**Picking out one of the crystals that contain lithium with a given mean nearest-neighbour distance**

The task is to find, among 13 crystals that contain lithium, a crystal with a mean nearest-neighbour distance of 2.6207 Å, to within 0.0400 Å, calculating one candidate at a time with PET-OMAD-S in UPET. Each candidate's mean atomic mass is already available, as listed here:

<table>
<tr><th>candidate</th><th>structure</th><th>mean atomic mass (u)</th></tr>
<tr><td>LiAg7</td><td>Fm-3m</td><td>95.25</td></tr>
<tr><td>Li2AuCl3</td><td>P-3m1</td><td>52.87</td></tr>
<tr><td>Li4Mg4Bi3As</td><td>P-43m</td><td>68.90</td></tr>
<tr><td>Li3BiO4</td><td>I-43m</td><td>36.72</td></tr>
<tr><td>Li2AlPb</td><td>P4/mmm</td><td>62.02</td></tr>
<tr><td>Li8ZrO6</td><td>R-3</td><td>16.18</td></tr>
<tr><td>Li2NbSbSe6</td><td>R-3</td><td>70.24</td></tr>
<tr><td>Li2Nb3TeS6</td><td>Amm2</td><td>51.05</td></tr>
<tr><td>LiC</td><td>Immm</td><td>9.48</td></tr>
<tr><td>LiAgS2</td><td>Pnnm</td><td>44.73</td></tr>
<tr><td>Li4Ga2CdPd</td><td>R3m</td><td>48.25</td></tr>
<tr><td>Sr2LiReO6</td><td>Fm-3m</td><td>46.44</td></tr>
<tr><td>Li6AlIn5</td><td>P3m1</td><td>53.56</td></tr>
</table>

For crystals that contain lithium, earlier results show that the mean atomic mass and the mean nearest-neighbour distance mostly rise together, with a higher mean atomic mass going along with a larger mean nearest-neighbour distance, and that guides the search.

Beginning with Li8ZrO6, we get a mean nearest-neighbour distance of 1.9261 Å. Since that is too low, Li6AlIn5, with a higher mean atomic mass of 53.56 u, is next. Result: 2.8557 Å. Drawing a straight line through the last two points, the target should sit near a mean atomic mass of 44.11 u. The closest remaining candidate is LiAgS2, at 44.73 u, which gives 2.4350 Å. Following a straight line through the last two results lands at a mean atomic mass near 48.63 u. Li4Ga2CdPd, at 48.25 u, is the nearest remaining match, and it gives 2.5929 Å. This is the one we wanted, and the search ends after four runs.